Which of 13 films with (11-20) faces reaches an electron affinity of 3.535 eV, within 0.100 eV? We answer this with HSE06@PBE in GPAW, calculating one candidate at a time. All structures use geometries that PBE relaxed beforehand. Earlier calculations give the band gap of each candidate, listed below.

| candidate | crystal structure | film | band gap (eV) |
|---|---|---|---|
| MgZn3O4(11-20) | P3m1 | 4.9 Å | 3.570 |
| CsRbI2(11-20) | R-3m | 13.5 Å | 4.263 |
| Pb3Se2S(11-20) | P-3m1 | 8.7 Å | 1.835 |
| GaAlSb2(11-20) | R3m | 8.8 Å | 1.235 |
| Li3LaSeC(11-20) | P3m1 | 8.1 Å | 1.758 |
| AlGa2Sb3(11-20) | P3m1 | 4.4 Å | 1.651 |
| BaSrF4(11-20) | R-3m | 8.6 Å | 7.467 |
| LaLuO3(11-20) | P3m1 | 5.6 Å | 4.140 |
| SiSnC2(11-20) | R3m | 6.7 Å | 1.083 |
| Cd2SeS(11-20) | R3m | 8.6 Å | 2.259 |
| Zn2CdHgS4(11-20) | P3m1 | 8.0 Å | 2.559 |
| BaAg2S2(11-20) | P-3m1 | 8.8 Å | 2.075 |
| GaInN2(11-20) | R3m | 5.1 Å | 1.412 |

Among films with (11-20) faces, a larger band gap mostly goes with a smaller electron affinity, according to earlier results. The search uses this to pick candidates.

We start with BaAg2S2(11-20), whose electron affinity comes out as 2.783 eV. Since the value is too low, we move to a smaller band gap and calculate SiSnC2(11-20) (1.083 eV), which yields 4.350 eV. A linear estimate through the last two results gives a band gap of about 1.599 eV for the target. AlGa2Sb3(11-20), at 1.651 eV, comes closest among those left and yields 3.594 eV. This crystal meets the target, and the search ends.